To find the biaxial strain in the (001) plane that gives ZrSiS (P4/nmm) a strain normal to the plane of -0.99 % (within 0.10 %), I ran Quantum ESPRESSO 7.5 with PBEsol at several settings. Keep in mind that the settings are limited to -2.4, -1.2, +1.2 and +2.4 %.

I began with a run at -2.4 %. It came out at 1.86 %.

The value so far is too high. We know that a crystal that is stretched in a plane usually gets thinner across it. So I tried -1.2 % next. It gives 0.80 %.

A straight line through the two latest results hits the target near +0.8 %. The nearest setting is +1.2 %, and there the result was -0.70 %.

The last step moved toward the target without reaching it. A run further along, at +2.4 %, gave -1.33 %.

No setting hits the target. +1.2 % and +2.4 % sit next to each other, and -0.99 % falls between their results. Neither is close enough. The best is +1.2 % at -0.70 %. Linear interpolation puts the target at about +1.8 %.